This search looks for the pressure that brings the mean nearest-neighbour distance of B2PN (P3m1) to 1.6824 Å, within 0.0005 Å, using PBEsol in VASP 6.6.1. Runs are possible only at 0, 1.5, 3 and 4.5 GPa.

Run one is at 0 GPa and gives 1.6892 Å. Pressure usually brings the atoms closer together. With the current value too high, that points to 3 GPa, which gives 1.6822 Å. Close enough to 1.6824 Å, and the search stops here. Exactly 1.6824 Å would need about 2.91 GPa, interpolated between the runs.